**Finding the right biaxial strain in the (11-20) plane for the electronic permittivity of ZnSnO3 (R3c)**

For ZnSnO3 (R3c), we want an electronic permittivity of 4.46 (within 0.01) and ask which biaxial strain in the (11-20) plane gives it. Calculations with EV93 in VASP were used to find out. The structures we used were relaxed beforehand with a different method, r2SCAN. Our choice was restricted to the settings we could actually run, which were 0, +1, +2 and +3 %.

We started at 0 % and got 4.41. The value from the first run, at the extreme setting, was too low. With only one direction left to go, we moved on to +2 %. This run gave 4.51. Drawing a straight line through the last two results puts the target near +1.0 %, so we ran the closest available setting, +1 %, and got 4.46. This is close enough to 4.46, and we are done after three runs.